Finding the strain along [100] under uniaxial stress that gives ZrCl4 (P2/c) a chosen minimum optical phonon frequency

For ZrCl4 (P2/c), the minimum optical phonon frequency depends on the strain along [100] under uniaxial stress. We look for the setting that gives 48.2 cm⁻¹, within 0.4 cm⁻¹, using PBE+D3(BJ) in VASP. Not every setting can be computed. The runs are limited to -3, -2, -1 and 0 %.

The search begins at 0 %, and this run gives 42.6 cm⁻¹.

The opening run, at one extreme of the settings, fell short of the target. Because of this, only settings on one side are left. We try -2 % next and obtain 48.3 cm⁻¹.

We are now within the tolerance, and the search is complete.

The runs can also be interpolated. This gives about -1.96 % as the setting for exactly 48.2 cm⁻¹.